For 16 films with (001) faces, the question is which one has an ionisation energy of 6.40 eV within 0.10 eV. Runs use HSE06@PBE with GPAW, one crystal at a time. The geometries were relaxed with PBEsol prior to these calculations. Known band gap of the candidates, from earlier calculations:

| candidate | crystal structure | film | band gap (eV) |
|---|---|---|---|
| LiCl(001) | rock salt | 10.2 Å | 7.101 |
| NaBr(001) | rock salt | 5.9 Å | 5.490 |
| LiAlO2(001) | P4_12_12 | 9.4 Å | 5.515 |
| AlGaO3(001) | C2/m | 16.7 Å | 3.725 |
| Na2S(001) | Pnma | 12.5 Å | 2.887 |
| In2O3(001) | C2/c | 10.6 Å | 2.796 |
| CsCl(001) | rock salt | 3.4 Å | 5.610 |
| AgCl(001) | rock salt | 10.9 Å | 2.553 |
| CsI(001) | rock salt | 11.5 Å | 4.864 |
| PbI2(001) | rutile | 9.5 Å | 2.763 |
| KHgSe(001) | – | 7 Å, K at the surface | 1.510 |
| Ge2PbSe3(001) | – | 9 Å, Ge at the surface | 1.085 |
| HfGeO4(001) | I4_1/a | 5.2 Å | 5.273 |
| KI(001) | rock salt | 17.5 Å | 4.937 |
| Hf3W2O10(001) | – | 8 Å, W at the surface | 1.351 |
| Si5Se2O8(001) | – | 9 Å, Se at the surface | 3.532 |

Earlier results for films with (001) faces show that those with a larger band gap mostly have a higher ionisation energy. This trend guides the choice of candidates, and it applies only to films with (001) faces.

Starting with Na2S(001), the calculated ionisation energy is 4.66 eV.

The next candidate, KI(001), has a larger band gap of 4.937 eV and gives 6.36 eV.

This matches the target of 6.40 eV within the tolerance, so the crystal is the one looked for.